This search concerns Hf5NbN6 (P-3m1) and its mean nearest-neighbour distance. The target is 2.2237 Å, with a tolerance of 0.0007 Å. The setting to vary is the biaxial strain in the (0001) plane, and the runs use PET-OMAD-S in UPET. Calculations are available only at -1, -0.5, 0, +0.5 and +1 %.

We begin with a run at 0 %. This gives 2.2304 Å. At this point the value is too high. The relevant fact is that stretching a crystal usually moves its atoms apart. This points to -1 % as the next setting. The run gives 2.2233 Å. This meets the target. At -1 %, the value is 2.2233 Å.